**Candidates among crystals of space group Cm for a chosen band gap**

The search covers 13 crystals of space group Cm, and ends when a candidate with a band gap of 1.64 eV, within 0.10 eV, is found. Each PBE calculation is done in VASP.

Earlier calculations give the following formation energy for the candidates:

\begin{tabular}{lr}
\hline
candidate & formation energy (eV/atom) \\
\hline
Cd5PbS6 & -0.57 \\
MgCu3O4 & -0.95 \\
Bi2CS & 0.63 \\
Sc3AlInN5 & -1.24 \\
Al6SbAs4P & -0.44 \\
ZnFeSeS & -0.42 \\
HfSnSO3 & -2.02 \\
ZrHf3O8 & -3.50 \\
Al2Ga3BP6 & -0.40 \\
Sc3Zn2GaO8 & -2.59 \\
In6PN5 & 0.12 \\
Si3Ge9Sn4 & 0.08 \\
Ca2ZnCdO4 & -2.02 \\
\hline
\end{tabular}

Candidates are picked using a trend seen in earlier results for crystals of space group Cm, where a higher formation energy mostly goes with a smaller band gap.

1. Starting with MgCu3O4, the result is 0.00 eV.
2. The value is below the target. The next candidate has a lower formation energy: Sc3Zn2GaO8, at -2.59 eV/atom, which gives 2.65 eV.
3. The result exceeds the target, so a crystal with a higher formation energy is needed. Ca2ZnCdO4, with -2.02 eV/atom, gives 1.58 eV.

This crystal is therefore the one that was looked for, and no further candidates need checking.